Runs with LDA in VASP 6.6.1 are used to find the biaxial strain in the (0001) plane at which AlAs (wurtzite) reaches an in-plane stress of 2.449 GPa. A deviation of up to 0.500 GPa is accepted. Calculations are available only at -3, -1.5, +1.5 and +3 %.

A first calculation at +3 % yields 4.552 GPa. A result that is too high calls for a change of setting. The change is chosen because more stretching needs more tensile stress. +1.5 % is taken next. It yields 2.397 GPa.

The target of 2.449 GPa is reached within the tolerance. The search ends after two runs. An exact value of 2.449 GPa corresponds to about +1.54 %, by interpolation between the runs.